The question is which of 9 crystals that contain zinc comes within 2.00 GPa of an elastic constant C44 of 12.20 GPa. Calculations with SevenNet-0+D3(BJ) in SevenNet 0.13.0 check one candidate at a time.

Each candidate already has a calculated mean nearest-neighbour distance. The values are these:

| candidate | structure | mean nearest-neighbour distance (Å) |
|---|---|---|
| MgSc4ZnO8 | F-43m | 2.0532 |
| Mg2Zn3Cd2Se7 | R3m | 2.5048 |
| ZnGa2SiAs4 | I-42m | 2.4056 |
| MgZnIn4O8 | F-43m | 2.0817 |
| Mg2Zn3Cd2S7 | R3m | 2.3816 |
| ZnO | zinc blende | 1.9907 |
| MgZnCd2S4 | P3m1 | 2.4238 |
| ZnSe | wurtzite | 2.4539 |
| ZnAlAsSe | R3m | 2.4263 |

In crystals that contain zinc, a larger mean nearest-neighbour distance usually comes with a lower elastic constant C44, according to earlier results. The search relies on this. The first calculation treats MgZnCd2S4 and yields 15.78 GPa. That is too high, so the next candidate has a larger mean nearest-neighbour distance: ZnSe, at 2.4539 Å. It gives 19.50 GPa. For ZnSe, the value moves the wrong way. The mean nearest-neighbour distance alone does not settle the outcome. Since the value is too high, we choose Mg2Zn3Cd2Se7, whose mean nearest-neighbour distance is larger at 2.5048 Å. Its result is 13.18 GPa. The result for Mg2Zn3Cd2Se7 comes out at 13.18 GPa, close enough to 12.20 GPa, and ends the search.